For NaTlO (P6_3mc), the biaxial strain in the (0001) plane is adjusted until the effective hole mass comes to 1.59 mₑ, within 0.01 mₑ. The effective hole mass is calculated with PBEsol in VASP. Runs are available only at -0.5, 0, +0.5 and +1 %.

The search starts at +0.5 %. The result is 1.56 mₑ. The value is below the target. The direction is not yet known. A second run at +1 % gives 1.59 mₑ. This value lies close enough to the target of 1.59 mₑ. The search is complete.